Which of the crystals of space group P3m1 has the minimum direct gap we want?

Our task is to find, among 10 crystals of space group P3m1, a crystal whose minimum direct gap is 2.83 eV, within 0.20 eV. We use PBEsol0 in VASP and calculate one candidate after another. Before these calculations, the crystal structures had been relaxed with a different method, PBE. Here is the mean atomic mass of each candidate, which is already known:

| candidate | mean atomic mass (u) |
|---|---|
| NaAgCl2 | 50.44 |
| LaScO3 | 46.37 |
| Al4In2Sb4AsP | 77.54 |
| CdSiSbN | 69.07 |
| Al3GaIn2P6 | 47.18 |
| Mg2TeS | 52.07 |
| MgCdSe2 | 73.66 |
| K2NaNb3O9 | 34.93 |
| ZnCdSeS | 72.21 |
| Al4B2Sb4AsP | 60.21 |

Earlier results tell us something useful about crystals of space group P3m1: when the mean atomic mass is higher, the minimum direct gap is mostly smaller. This guides which candidate we pick.

Our first candidate, ZnCdSeS, gives 2.31 eV.

Since the result is too low, the next candidate should have a lower mean atomic mass. We take CdSiSbN (69.07 u) and get 0.85 eV.

The value for CdSiSbN went the wrong way, even though its mean atomic mass suggested otherwise. So the mean atomic mass is not all that counts, and we continue. To bring the value up, we go to a crystal with a lower mean atomic mass: Mg2TeS, at 52.07 u. This gives 2.92 eV.

That is the crystal we wanted. The search ends here.